**Finding the biaxial strain in the (001) plane that gives ZrSO (P4/nmm) its wanted minimum direct gap**

This search targets a minimum direct gap of 1.703 eV, within 0.010 eV, for ZrSO (P4/nmm). The variable is the biaxial strain in the (001) plane, and HSE06 calculations in the unnamed code supply each value. A prior relaxation with PBE supplies the crystal structures for these calculations. Runs are available at -1, 0, +1 and +2 % and at no other settings.

We begin at +2 % and obtain 1.783 eV.

With the first run at the edge of the range and its value too high, every remaining candidate lies on one side. The search turns to +1 % and obtains 1.707 eV.

This meets the target of 1.703 eV within the tolerance, so no further runs are needed.